For Ba2LaTaO6 (R-3), the biaxial strain in the (0001) plane is sought at which the density comes to 7.27 g/cm³, with a tolerance of 0.01 g/cm³. Each run uses PBEsol as implemented in SIESTA 5.4.2. The available runs are restricted to the settings -3, -2, -1 and 0 %.

Starting at 0 %, the calculation returns 7.20 g/cm³. The last value was too low. Because stretching a crystal usually lowers its density, the search continued at -2 %, where the value is 7.32 g/cm³. A linear estimate from the last two runs places the target near -1.2 %. The closest setting available, -1 %, yields 7.27 g/cm³. This lies within the tolerance, and the search is complete after three runs.